Question: which of 12 crystals with the cubic perovskite structure has a minimum direct gap of 3.5 eV, within 0.1 eV? The minimum direct gap is calculated with PBE0@PBE in GPAW 26.7.0, one candidate at a time. The geometries come from an earlier relaxation with PBE. Known beforehand: the mean atomic mass of every candidate.

<table>
<tr><th>candidate</th><th>mean atomic mass (u)</th></tr>
<tr><td>SnSiO3</td><td>38.96</td></tr>
<tr><td>HfPbO3</td><td>86.74</td></tr>
<tr><td>SnPbO3</td><td>74.78</td></tr>
<tr><td>GeSnO3</td><td>47.87</td></tr>
<tr><td>SiPbO3</td><td>56.66</td></tr>
<tr><td>SrZrO3</td><td>45.37</td></tr>
<tr><td>YAlO3</td><td>32.78</td></tr>
<tr><td>BaSnO3</td><td>60.81</td></tr>
<tr><td>KCdCl3</td><td>51.57</td></tr>
<tr><td>BaZrO3</td><td>55.31</td></tr>
<tr><td>CaSiO3</td><td>23.23</td></tr>
<tr><td>RbSnBr3</td><td>88.78</td></tr>
</table>

Earlier data on crystals with the cubic perovskite structure help here. Those with a higher mean atomic mass tend to have a smaller minimum direct gap. So the mean atomic mass points to the next candidate.

The first candidate is CaSiO3. Its minimum direct gap comes out at 7.2 eV. Too high. Next comes a crystal with a higher mean atomic mass, SnPbO3 (74.78 u). Result: 4.5 eV. The last result is too high. So a crystal with a higher mean atomic mass is next: RbSnBr3, with 88.78 u. It gives 1.6 eV. The last two results define a straight line. It meets the target near a mean atomic mass of 79.61 u. Closest left: HfPbO3, at 86.74 u, giving 4.2 eV. After four runs, no crystal was found. The wanted crystal should have a mean atomic mass from 86.74 u to 88.78 u. This follows from the results and from the rule that guided the search. None of the remaining candidates falls in that window. The nearest value came from HfPbO3: 4.2 eV.